### Matching a wanted band gap within a set of crystals of space group Cm that contain sulfur

We look for a band gap of 1.4 eV, within 0.1 eV, among 9 crystals of space group Cm that contain sulfur. Each candidate is calculated separately. The method is PBE, the program GPAW. The structures used here come from an earlier relaxation with PBEsol. The table gives the known mean atomic mass of each candidate.

```
candidate    mean atomic mass (u)
Bi3SbTe3S3                    123
Mg5HgTe5S                      83
Bi2Sb2Te3S3                   114
Pb4TeSe2S                     143
KPH2SO3                        19
Zn5HgTe5S                     100
Zn2SeS                         60
Sc2Sb2Te3S3                    81
Cd6SeS5                        76
```

Earlier results for crystals of space group Cm that contain sulfur show a pattern. Those with a higher mean atomic mass mostly have a smaller band gap. We use this to choose the next candidate.

The first candidate is Mg5HgTe5S. Its band gap comes out as 1.6 eV. Too high. We need a higher mean atomic mass, so we take Bi2Sb2Te3S3 (114 u). It gives 0.6 eV. The value is below the target. Next comes Zn5HgTe5S, whose mean atomic mass is lower at 100 u. The result is 0.6 eV. The search ends here without a match. From the results so far and the rule behind the search, the wanted crystal should have a mean atomic mass between 83 u and 100 u. No untried candidate falls in that range. The closest result was that of Mg5HgTe5S, at 1.6 eV.